The volume per atom of In2Se3 (R3m) is to be brought to 27.2 Å³, within 0.1 Å³, by a suitable choice of pressure. The calculations use rev-vdW-DF2 in VASP. The choice is limited to 0, 0.5, 1 and 1.5 GPa, since these are the only settings at which runs can be made.

The search starts at 0 GPa, with a result of 27.9 Å³.

It is known that pressure lowers the volume per atom. As the value obtained so far is too high, the search moves to 0.5 GPa, and the result there is 27.5 Å³.

Following a straight line through the last two runs, the target lies near 0.88 GPa. The next run uses 1 GPa, the nearest setting, and gives 27.2 Å³.

Since this falls within the tolerance, the search is complete after three runs.

Below, the same runs are summarized in a single table, ordered as they were carried out.

| pressure (GPa) | volume per atom (Å³) |
|---|---|
| 0 | 27.9 |
| 0.5 | 27.5 |
| 1 | 27.2 |